The candidates are 9 crystals that contain oxygen, and the target is a minimum direct gap of 1.812 eV, within 0.100 eV. Calculations with PBEsol+D3(BJ) in GPAW treat them one at a time. The search can draw on the mean atomic mass, which is known for every candidate:

```
candidate                  mean atomic mass (u)
Lu2O3 (R3m)                                  80
KBa2BrO6 (Fm-3m)                             49
AlBiO3 (cubic perovskite)                    57
CdSnO2 (I4mm)                                66
SiGeO4 (I4_1md)                              27
MgZnO2 (P-6m2)                               30
LiGaO2 (R-3m)                                27
Al2O3 (R3m)                                  20
Ga2O3 (R-3c)                                 37
```

For crystals that contain oxygen, earlier results link a higher mean atomic mass with a smaller minimum direct gap in most cases, which indicates where to look next.

The first candidate is SiGeO4, with a minimum direct gap of 3.016 eV. A value that is too high calls for a higher mean atomic mass, so AlBiO3, whose mean atomic mass is 57 u, is calculated next, giving 1.877 eV. This crystal meets the target of 1.812 eV, so the search ends after two runs.